# Screening crystals that contain zirconium by Young's modulus

Goal: among 13 crystals that contain zirconium, one with a Young's modulus of 383.1 GPa, within 10.0 GPa. The Young's modulus is calculated per candidate with PBE in VASP. Earlier calculations give the volume per atom for every candidate. These values are collected in the following table.

| candidate | volume per atom (Å³) |
|---|---|
| ZrSiN2O (Cc) | 15.65 |
| Ba4ZrHf2SnO12 (I4/mmm) | 14.87 |
| Mg2ZrSnO6 (P4/mmm) | 13.44 |
| SrZrAg2Se4 (Cmm2) | 25.95 |
| ZrCoP (half-Heusler) | 15.44 |
| ZrZn3 (Fm-3m) | 16.45 |
| ZrTiPb2O6 (Amm2) | 14.20 |
| Zr4Co4Bi3Sb (P-43m) | 19.78 |
| NaZrTiBiO6 (Cm) | 16.59 |
| Zr3CN2 (I4/mmm) | 12.46 |
| ZrWC2 (P-6m2) | 11.49 |
| Sr2ZrNbO6 (P4/mmm) | 13.97 |
| Zr2SiSnO8 (I-4m2) | 12.42 |

Earlier results for crystals that contain zirconium suggest a rule. Those with a larger volume per atom mostly show a lower Young's modulus, and this steers the choice.

The first candidate is ZrSiN2O. Its Young's modulus comes out as 127.7 GPa.

We need a higher value and therefore a smaller volume per atom. The next candidate, ZrWC2 (11.49 Å³), yields 382.6 GPa.

This crystal is the one that was looked for, and the search ends.